Searching among crystals that contain tin for a chosen effective electron mass

Out of 13 crystals that contain tin, one is sought whose effective electron mass equals 0.486 mₑ within 0.030 mₑ. The effective electron mass is computed candidate by candidate with rVV10 in Quantum ESPRESSO. Previous calculations have determined the band gap of all candidates. The table gives these results.

| candidate | band gap (eV) |
|---|---|
| SnAs2H22C16Br6F2 (P-1) | 1.562 |
| MgZn2Sn3O6 (P3m1) | 0.720 |
| SnCl4 (P2/c) | 1.903 |
| CdSn3O4 (P4mm) | 0.572 |
| ScSn2SbSe5 (P3m1) | 0.363 |
| Sn4TeSeS2 (Pm) | 0.525 |
| Hf3SnS8 (P-3m1) | 0.922 |
| ScGeSnSbSe5 (P3m1) | 0.500 |
| GeSnBi4Te8 (C2/m) | 0.398 |
| MgSn3O4 (P4mm) | 1.252 |
| SnPb5O6 (Pm) | 0.845 |
| GeSn3O4 (P4mm) | 0.699 |
| Ge2Sn2TeSe2S (Pm) | 0.444 |

The choice among candidates rests on a trend seen earlier for crystals that contain tin. There, a larger effective electron mass mostly accompanies a larger band gap.

1. The search starts with GeSnBi4Te8, which gives 0.117 mₑ.
2. Too low a value calls for a larger band gap. The candidate SnPb5O6, with 0.845 eV, is calculated next and gives 0.302 mₑ.
3. Fitting a straight line through the last two results points to a band gap of about 1.290 eV. MgSn3O4 is the closest candidate left, at 1.252 eV, and gives 0.502 mₑ.

It meets the target of 0.486 mₑ within the tolerance. The search ends after three runs.